Which of 11 crystals of space group P3m1 has a maximum zone-centre phonon frequency without LO shift of 366.94 cm⁻¹, within 20.00 cm⁻¹? The maximum zone-centre phonon frequency without LO shift is computed one candidate at a time with LDA in GPAW. Previous calculations provide the bulk modulus for each candidate, listed below.

```
candidate  bulk modulus (GPa)
Be2AsI                     39
GaAlAs2                    76
Hg3SeS2                    63
YScAlN3                   217
HfSeS                      40
ScAlSe3                    41
ScAlInN3                  229
ScAlGaN3                  256
GaInBiAs                   53
B2PN                      232
Al3SbAs2                   68
```

Among crystals of space group P3m1, those with a higher bulk modulus have mostly had a higher maximum zone-centre phonon frequency without LO shift in earlier results. That guides which candidate to try. The first candidate is ScAlInN3, with a maximum zone-centre phonon frequency without LO shift of 679.74 cm⁻¹. Since the value is too high, the next candidate is GaAlAs2, whose bulk modulus is lower (76 GPa). Result: 360.79 cm⁻¹. This crystal fits, so the search stops.